For YB2 (P6/mmm), the question is which strain along [11-20] under uniaxial stress gives a density of 5.24 g/cm³ within 0.01 g/cm³. Each run is an LDA calculation in VASP. The entries for this crystal cover -1, 0, +1 and +2 % and no other settings.

The search begins at 0 % with a result of 5.28 g/cm³. The value so far is too high. Since stretching a crystal usually lowers its density, the next run uses +2 %, which gives 5.21 g/cm³.

A linear estimate through the last two points gives about +1.1 %, so the next run is at +1 %. It yields 5.24 g/cm³. The result meets the target of 5.24 g/cm³ within the tolerance. The search is complete.